Adjusting pressure to reach a target minimum direct gap in ZrTeH2O6 (R-3)

This search looks for the pressure that brings the minimum direct gap of ZrTeH2O6 (R-3) to 5.0 eV within 0.1 eV. All runs use HSE06@PBE in GPAW. As input, the calculations used structures previously relaxed with r2SCAN. Runs are possible only at the following settings: 0, 4, 8 and 16 GPa.

Starting at 16 GPa, the calculation gives 5.6 eV. Starting from an end setting gave a result that is too high. The search therefore proceeds in the one direction left open, to 4 GPa, where the result is 5.2 eV. A straight line through the last two runs reaches the target at about -2.0 GPa. The nearest available setting is 0 GPa, which gives 5.0 eV. The search is complete after three runs, since the value meets the tolerance.